The task is to find, among 14 crystals that contain gallium, a crystal whose Fermi velocity is 11.869 ×10⁵ m/s. A deviation of 0.300 ×10⁵ m/s is allowed. The calculations use LDA in GPAW, one crystal after another. Earlier calculations give the volume per atom of each candidate. They are listed below.

```
candidate	structure	volume per atom (Å³)
GaBi	R-3m	24.7
GaNi3	Fm-3m	10.7
GaS	rock salt	16.9
AlGaRu2	Heusler	13.0
GaBiSbP	Pmm2	26.0
GaFeCo2	Heusler	10.9
TiGa2Ag	P-6m2	15.5
ZrGaNi2	Heusler	13.3
GaAs	NiAs type	18.5
MnGaNi2	I4/mmm	11.2
Li2GaAu	F-43m	14.1
AlGaAu	half-Heusler	17.8
ZnGaNiBi	P3m1	17.7
GaSb	CsCl type	21.6
```

For crystals that contain gallium, earlier results link the two properties: a larger volume per atom mostly comes with a higher Fermi velocity. This tells us which candidate to try.

1. The first candidate is GaFeCo2. Its Fermi velocity comes out as 4.634 ×10⁵ m/s.
2. We are too low. A crystal with a larger volume per atom should help. GaAs has 18.5 Å³ and gives 9.102 ×10⁵ m/s.
3. The last two results define a straight line. On it, the target falls at a volume per atom of about 23.2 Å³. GaBi comes closest, with 24.7 Å³, and gives 11.917 ×10⁵ m/s.

This matches the target of 11.869 ×10⁵ m/s, so this crystal is the answer.